Selecting from crystals that contain silicon by maximum zone-centre phonon frequency without LO shift

Using the unnamed code with PBEsol, we calculate the maximum zone-centre phonon frequency without LO shift of 9 crystals that contain silicon, one at a time, until one reaches 272 cm⁻¹ within 20 cm⁻¹. Earlier calculations provide the following mean nearest-neighbour distances for the candidates.

```
candidate  structure  mean nearest-neighbour distance (Å)
HfSiSe4     I4_1/amd                               2.3488
SrMg2Si2       P-3m1                               2.7974
TaSi3C4         P3m1                               1.9161
Si3GeO8         Cmmm                               1.7805
TaPdSi         P-62m                               2.4911
MoSi2         P6_222                               2.5512
V3WSi2          Fmm2                               2.4543
Co2PtSi6       P-3m1                               2.2915
NiPdSiGe          Pm                               2.3550
```

Earlier results for crystals that contain silicon show that those with a larger mean nearest-neighbour distance mostly have a lower maximum zone-centre phonon frequency without LO shift, which guides our choice among them. Our first calculation, for NiPdSiGe, yields 378 cm⁻¹. To bring the value down, the search moves to a larger mean nearest-neighbour distance and takes TaPdSi (2.4911 Å), which gives 390 cm⁻¹. The result for TaPdSi moved away from the target, against the rule of thumb, so the mean nearest-neighbour distance is not all that counts. We continue the search. To bring the value down, the search moves to a larger mean nearest-neighbour distance and takes MoSi2 (2.5512 Å), which gives 418 cm⁻¹. For MoSi2, the value went the wrong way despite its mean nearest-neighbour distance, which shows that other factors matter too. The search goes on. To bring the value down, the search moves to a larger mean nearest-neighbour distance and takes SrMg2Si2 (2.7974 Å), which gives 283 cm⁻¹. The search ends here, since this crystal is the one that matches 272 cm⁻¹.